Looking through films that contain carbon for the right work function

Among 8 films that contain carbon, we looked for a crystal whose work function came to 3.989 eV, to within 0.040 eV, running PBEsol in VASP for one candidate at a time. Earlier calculations had already given us the mean nearest-neighbour distance of all the candidates. They are listed here.

| candidate | crystal structure | film | mean nearest-neighbour distance (Å) |
|---|---|---|---|
| WSiC2(11-20) | P6_3mc | 7.7 Å | 1.893 |
| HfTaC2(110) | P4/mmm | 9.0 Å | 2.184 |
| Ti2Mo2CN(100) | I-4m2 | 6.3 Å | 2.004 |
| Ti2VC3(001) | Immm | 4.5 Å | 2.068 |
| Zr5C2N3(100) | C2/m | 10.9 Å | 2.187 |
| Nb2CS(11-20) | P6_3/mmc | 4.9 Å | 2.223 |
| VW2CN2(010) | Amm2 | 7.1 Å | 2.066 |
| Ti3WC4(11-20) | R-3m | 6.1 Å | 2.027 |

Earlier results for films that contain carbon showed that those with a larger mean nearest-neighbour distance mostly had a smaller work function. We used that to guide the choice.

The search began with Zr5C2N3(100), at 2.610 eV.

The value was too low. Next came Ti2Mo2CN(100), a crystal with a smaller mean nearest-neighbour distance (2.004 Å), and it gave 4.062 eV.

Going by a straight line through the two latest results, we wanted a mean nearest-neighbour distance near 2.013 Å. That pointed to Ti3WC4(11-20), with 2.027 Å, which gave 3.963 eV.

That result met the target, and we were done after three runs.